# Finding the pressure that gives Ag (fcc) a target volume per atom

At what pressure does the volume per atom of Ag (fcc) come to 15.891 Å³, within 0.040 Å³? To find out, we ran PBEsol calculations in VASP at several settings. The settings open to us are 0, 1.5, 3, 4.5 and 6 GPa, and no runs are possible in between.

Starting from 0 GPa, the result is 16.629 Å³. Our current value is too high. Physics points the way here: pressure lowers the volume per atom. Following that, we moved to 1.5 GPa and obtained 16.424 Å³. The linear estimate from the last two runs is about 5.4 GPa. The closest setting we can use is 6 GPa, which yields 15.894 Å³. The result is within the tolerance, which completes the search after three runs.